Using MS0 in VASP 6.6.1, we calculate the density of 14 crystals that contain oxygen one at a time until one lies within 0.20 g/cm³ of 2.87 g/cm³. The mean atomic mass needs no new calculation. Its values for all candidates are:

| candidate | mean atomic mass (u) |
|---|---|
| Sc3ZnO (Pm-3m) | 43 |
| MgSc3O (Pm-3m) | 35 |
| ZrO2 (P4_2/nmc) | 41 |
| TiVO4 (I-4m2) | 27 |
| Bi2SeO2 (I4/mmm) | 106 |
| SrTaNO2 (P4mm) | 63 |
| NaNbO3 (P4mm) | 33 |
| ZrHfN2O (I4mm) | 63 |
| BeO (P4_2/mnm) | 13 |
| Ca2SiGeO6 (Fm-3m) | 28 |
| LuGaO3 (R-3c) | 59 |
| ZrO (rock salt) | 54 |
| ZrHfO4 (I4_1/a) | 56 |
| BaTaNO2 (P4mm) | 73 |

Earlier results for crystals that contain oxygen show that those with a higher mean atomic mass mostly have a higher density. This guides the choice of the next candidate.

First we calculate TiVO4: the density is 4.03 g/cm³. We need a lower value and therefore a lower mean atomic mass. The next candidate, BeO (13 u), yields 2.93 g/cm³. With this result the target of 2.87 g/cm³ is met, and the search among the crystals is complete.